**A search among sheets that contain selenium for a chosen electron affinity**

I sought, among 11 sheets that contain selenium, a crystal with an electron affinity of 4.1 eV within 0.1 eV. The electron affinity was computed with r2SCAN in GPAW 26.7.0, one candidate at a time.

For each candidate I already have the band gap from previous calculations, which the following table lists.

| candidate | band gap (eV) |
|---|---|
| Hf2TeSe2S | 0.474 |
| Zr2PtSe2S4 | 1.407 |
| Sc2Te2Se | 0.761 |
| MnBi2Se4 | 0.993 |
| W2MoTe4Se2 | 1.224 |
| Nb2WSe6 | 0.206 |
| Zr3Te2Se3S | 0.322 |
| ZrSnSe4 | 0.000 |
| ZrSn2Se5S | 0.736 |
| W2MoSe2S4 | 1.743 |
| ZrSe2 | 0.898 |

To choose among the candidates, I rely on a trend seen in earlier results for sheets that contain selenium: where the band gap is larger, the electron affinity is mostly smaller.

For Zr3Te2Se3S, the first candidate, I obtain 4.9 eV. The result is above the target. Moving to a larger band gap, I took MnBi2Se4, at 0.993 eV, which gives 4.5 eV. From the last two results, a linear estimate gives a band gap of about 1.664 eV for the target. The candidate left with the closest band gap is W2MoSe2S4 (1.743 eV), and it gives 4.1 eV. This crystal is the one sought, and three runs were enough to find it.